Solution: choosing the strain along [001] under uniaxial stress that gives W2MoO9 (Cmmm) its wanted minimum direct gap

The task is to find the strain along [001] under uniaxial stress at which W2MoO9 (Cmmm) has a minimum direct gap of 0.560 eV, within 0.006 eV. The runs use PBE in VASP. Results can be obtained for -1.5, 0, +1.5 and +3 %, and for no other settings.

Starting at 0 %, the result is 0.543 eV.

One run cannot tell which way raises the value, so the next is at +3 %. It gives 0.425 eV.

The last step went the wrong way, so the next run is at -1.5 %, on the other side. It gives 0.559 eV.

This is within the tolerance, so the search ends here.